The biaxial strain in the (001) plane is to be found at which BaTiO3 (Pm) has a minimum direct gap of 3.564 eV, within 0.010 eV. Calculations are done with G0W0@PBE in ABINIT 10.8.3. A separate PBEsol relaxation preceded these calculations. Calculations are possible at 0, +0.5, +1 and +1.5 % and at no other setting.

A first run at +0.5 % gives 3.637 eV. The result exceeds the target. To learn the direction, a second run is made at +1.5 %. It gives 3.480 eV.

A straight line through the two latest results meets the target at about +0.96 %. The setting +1 % is taken as nearest and gives 3.557 eV. This is within the tolerance of the target, and the search ends.